**Matching a required shear modulus within crystals of three elements**

Among 9 crystals of three elements, a shear modulus of 16 GPa, within 1 GPa, is sought. Each candidate is calculated in turn with MACE-MPA-0 in MACE 0.3.16.

For each candidate, the mean nearest-neighbour distance from earlier calculations is:

\begin{tabular}{lr}
\hline
candidate & mean nearest-neighbour distance (Å) \\
\hline
KHgTe (C2/m) & 3.103 \\
Si5Ge4C (Imm2) & 2.219 \\
MgCdS2 (I-42d) & 2.493 \\
MnZnTe2 (P-3m1) & 2.897 \\
Ni3RuSi8 (R-3m) & 2.361 \\
Zr5Hf3N8 (P3m1) & 2.283 \\
ZnSnO3 (R-3) & 2.063 \\
Si3Ge2Sn (P3m1) & 2.447 \\
YInS2 (R3m) & 2.863 \\
\hline
\end{tabular}

The choice is guided by earlier results for crystals of three elements: a larger mean nearest-neighbour distance usually comes with a lower shear modulus. The first candidate is KHgTe, with a shear modulus of 6 GPa. The value lies below the target, so MnZnTe2 is chosen for its smaller mean nearest-neighbour distance, 2.897 Å. It yields 10 GPa. The last two results, joined by a straight line, suggest a mean nearest-neighbour distance of about 2.588 Å. The nearest candidate still available is MgCdS2 at 2.493 Å. It gives 16 GPa. That is close enough to the target, and this crystal is the one looked for.